For Ge (P6_3/mmc), the biaxial strain in the (11-20) plane giving a density of 5.22 g/cm³ within 0.02 g/cm³ is sought through PBEsol calculations in VASP 6.6.1. Runs are available at 0, +1.5, +3 and +4.5 % and at no intermediate values.

A first calculation at +4.5 % returns 4.93 g/cm³. Because stretching a crystal usually lowers its density, a result that is too low points to +3 % as the next setting. This run gives 5.05 g/cm³. From a straight line through the two latest results, the target lies near +0.9 %. We use +1.5 %, the closest setting, and obtain 5.17 g/cm³. Moving further in the same direction, we run at 0 % and obtain 5.29 g/cm³. No setting meets the tolerance. The target of 5.22 g/cm³ lies between the results for the neighbouring settings 0 % and +1.5 %, yet neither is close enough. The closest is +1.5 %, with 5.17 g/cm³. A straight line between the two results reaches the target at about +0.9 %.